At which biaxial strain in the (111) plane does FeSi (P2_13) reach a mean nearest-neighbour distance of 2.264 Å, within 0.001 Å? We answer this with MACE-MPA-0 calculations in MACE. Runs can only be done at -1, -0.5, 0, +0.5 and +1 %.

The first run, at 0 %, gives 2.259 Å. It is known that stretching a crystal usually moves its atoms apart. As the current value is too low, the search moves to +0.5 % and obtains 2.261 Å.

Drawing a straight line through the last two points puts the target near +1.25 %. We run the closest available setting, +1 %, and get 2.264 Å. This lies within the tolerance of the target, so the search ends after three runs.